**Matching a target maximum zone-centre phonon frequency without LO shift within a set of crystals of three elements**

We want to find which of 10 crystals of three elements has a maximum zone-centre phonon frequency without LO shift of 593.1 cm⁻¹, within 10.0 cm⁻¹. We calculate the maximum zone-centre phonon frequency without LO shift for one candidate at a time with SevenNet-l3i5 in SevenNet. From earlier calculations, I already know the mean nearest-neighbour distance of every candidate:

```
candidate,mean nearest-neighbour distance (Å)
Sn2CO (R-3m),2.4363
Cd2TeSe (P3m1),2.7378
Ga3Bi2P (Imm2),2.5340
ZrW3C4 (R-3m),2.2069
TiNbMo2 (P2/m),2.7330
TiVO4 (I-4m2),1.9395
TiNiSi4 (R-3m),2.4034
KBiO2 (R-3m),2.5469
MoTeO6 (Pmm2),1.8807
GaInS3 (C2/m),2.4358
```

Earlier results show a trend for crystals of three elements. When their mean nearest-neighbour distance is larger, their maximum zone-centre phonon frequency without LO shift is mostly lower, so I let this guide the choice.

Our first calculation treats KBiO2 and gives a maximum zone-centre phonon frequency without LO shift of 397.3 cm⁻¹.

To raise the result, we look for a crystal with a smaller mean nearest-neighbour distance. ZrW3C4, at 2.2069 Å, gives 597.5 cm⁻¹.

That is close enough to 593.1 cm⁻¹, and the search ends with this crystal.